Which of 12 crystals of space group Cm that contain arsenic has an effective hole mass of 0.063 mₑ, to within 0.006 mₑ? To answer this, candidates are calculated one after another with PBEsol, using GPAW. All calculations start from structures that had previously been relaxed with PBE.

The candidates and their band gaps, as known from earlier calculations, are summarised below.

```
candidate      band gap (eV)
Al4Ga3InAs2P6           1.24
Al4GaIn3As2P6           1.01
Al2Ga4Sb2AsP3           0.38
Al2Ga2AsP3              1.34
Ga4AsP3                 1.13
Al7InAs3P5              1.35
Al2Ga4SbAs2P3           0.60
AlIn2As2P               0.40
Al2In2AsP3              0.92
Al6Sb3As2P              0.34
Al2GaInAsP3             1.07
AlGa2SbAs2              0.32
```

Earlier results for crystals of space group Cm that contain arsenic show that those with a larger band gap mostly have a larger effective hole mass, and this guides the choice of candidates.

The first candidate is Al7InAs3P5, whose effective hole mass comes out as 0.290 mₑ. Because the result is too high, a candidate with a smaller band gap followed, namely AlGa2SbAs2 with 0.32 eV. The calculated value is 0.067 mₑ. This crystal meets the requirement, and the search is accordingly closed.